This search covers 15 films with (11-20) faces. The aim is a surface energy of 0.510 J/m², with a tolerance of 0.060 J/m², and the surface energy is computed with SevenNet-l3i5 in SevenNet 0.13.0 for one candidate at a time.

Earlier calculations already give the mean nearest-neighbour distance for every candidate. These values are collected here.

| candidate | crystal structure | film | mean nearest-neighbour distance (Å) |
|---|---|---|---|
| MgHgTeSe(11-20) | R3m | 4.4 Å | 2.619 |
| AuPd(11-20) | R-3m | 10.1 Å | 2.798 |
| TiSiC2(11-20) | R3m | 7.9 Å | 1.899 |
| KNaF2(11-20) | R-3m | 7.0 Å | 2.333 |
| AlInSbAs(11-20) | R3m | 8.8 Å | 2.578 |
| Cd2SeS(11-20) | R-3m | 7.9 Å | 2.578 |
| Al2Ga3As3P2(11-20) | R3m | 6.0 Å | 2.405 |
| BN(11-20) | wurtzite | 7.6 Å | 1.495 |
| Ga3SbAsP(11-20) | P3m1 | 4.1 Å | 2.405 |
| TlSbTe2(11-20) | R-3m | 11.2 Å | 3.065 |
| In3SbAsP(11-20) | P3m1 | 8.7 Å | 2.669 |
| In2SbAs(11-20) | R3m | 4.5 Å | 2.715 |
| Y2C(11-20) | R-3m | 10.7 Å | 2.339 |
| CdHgS2(11-20) | P3m1 | 6.3 Å | 2.512 |
| AlInAsP(11-20) | R3m | 8.2 Å | 2.449 |

We let earlier results guide the search. For films with (11-20) faces, those with a larger mean nearest-neighbour distance have mostly shown a lower surface energy.

We started with BN(11-20), which gives 2.000 J/m². Since the value is too high, we picked AlInAsP(11-20), which has a larger mean nearest-neighbour distance of 2.449 Å. The result is 0.517 J/m². With this value inside the tolerance, the search is complete and this crystal is the answer.